Calculations with PBE in VASP, performed for one candidate at a time, were used to find which of 15 crystals that contain tantalum has a formation energy of -1.18 eV/atom, within 0.10 eV/atom.

For each candidate, the table below lists the mean nearest-neighbour distance from earlier calculations.

```
candidate   structure  mean nearest-neighbour distance (Å)
TaNb3P4          Cmmm                                2.530
ScTi2TaO8         I-4                                1.899
HfTi2TaO8        Pmmm                                2.014
TaVTe8           P422                                2.844
Ti5Ta3Si8        Pmm2                                2.604
BaSrTaInO6      F-43m                                2.205
TaSi2Ge2C        P3m1                                2.176
Ta6PdPt        P4/mmm                                2.829
Ta5CrC6          Cmmm                                2.184
Ta2Nb3N5           C2                                2.230
TaNbSb2          Imm2                                2.803
TaCrCo           P3m1                                2.589
TaCuS2         P6_3mc                                2.314
ScTaPb2O6        Amm2                                2.057
Ti2TaVO8         Immm                                1.982
```

Among crystals that contain tantalum, a larger mean nearest-neighbour distance has mostly gone with a higher formation energy in earlier results. The search was guided by this relation.

The first candidate, TaNb3P4, gives a formation energy of -0.59 eV/atom.

With the value above the target, we turned to TaCuS2, whose mean nearest-neighbour distance is smaller at 2.314 Å, giving -0.77 eV/atom.

Next, BaSrTaInO6 was chosen for its smaller mean nearest-neighbour distance of 2.205 Å, since the previous value was too high. It yields -2.66 eV/atom.

Assuming a linear relation between the last two points, the target corresponds to a mean nearest-neighbour distance of roughly 2.290 Å. Among the candidates left, Ta2Nb3N5 is closest at 2.230 Å, and it yields -1.17 eV/atom.

No other candidates were needed, because this crystal meets the target of -1.18 eV/atom within the tolerance.